At which strain along [100] under uniaxial stress does the mean nearest-neighbour distance of AlGa2InSb4 (Pmm2) reach 2.6756 Å, within 0.0004 Å? I answer this with PBEsol calculations in the unnamed code. For this exercise, runs are possible at -1.5, -1, -0.5 and 0 % only.

At 0 %, the first result is 2.6779 Å.

The current result is too high. I use the fact that stretching a crystal usually moves its atoms apart to choose the side, and run -1 %. The result is 2.6728 Å.

According to a linear estimate from the last two runs, about -0.45 % should hit the target. The nearest available choice is -0.5 %. It yields 2.6755 Å.

That is close enough to 2.6756 Å, and the search ends.